### Locating a crystal with a given density among crystals of space group Fm-3m

Among 10 crystals of space group Fm-3m, the one with a density of 5.937 g/cm³, within 0.400 g/cm³, is sought. The density is calculated for one candidate at a time, with PBE in VASP. Known values of mean atomic mass are given for all candidates in the following table.

| candidate | mean atomic mass (u) |
|---|---|
| Pb3O | 159 |
| Li3Dy | 46 |
| PtIr3 | 193 |
| Hf8H | 159 |
| AlGeS6 | 36 |
| Bi3F | 161 |
| TiMoSi6 | 39 |
| Ba2MgWO6 | 58 |
| InW2O6 | 64 |
| YGe6 | 75 |

Earlier results are available for crystals of space group Fm-3m. They show that those with a higher mean atomic mass mostly have a higher density, and the candidates are chosen accordingly.

First, TiMoSi6 is calculated. The result is 4.588 g/cm³.

This is too low. So a crystal with a higher mean atomic mass is taken next: Li3Dy, with 46 u. It gives 3.331 g/cm³.

The rule of thumb fails for Li3Dy. Its result lies further from the target. The mean atomic mass alone is not enough. The search proceeds. With the result below the target, the search moved to YGe6, whose mean atomic mass is higher at 75 u, and obtained 5.811 g/cm³.

The crystal sought has therefore been found.